# Finding the share of Co replaced by Ni that gives AlCo (CsCl type) its target lattice parameter a

This part of the work searches over share of Co replaced by Ni for AlCo (CsCl type) until its lattice parameter a matches 2.8691 Å to within 0.0009 Å, using MEAM calculations in LAMMPS. For now, the set of settings we can run is limited to 0, 25, 50, 75 and 100 %.

Starting from 25 %, we get 2.8628 Å. Too low so far. To see which way the value moves, we ran a second point at 0 % and got 2.8590 Å. The linear estimate from the two most recent runs is about 66 %, so we went to the nearest available setting, 75 %. That gives 2.8756 Å. From the last two points, a straight line hits the target at roughly 46 %. The closest setting on offer is 50 %, with a result of 2.8696 Å. With that inside the tolerance, we can stop. The search used four runs altogether.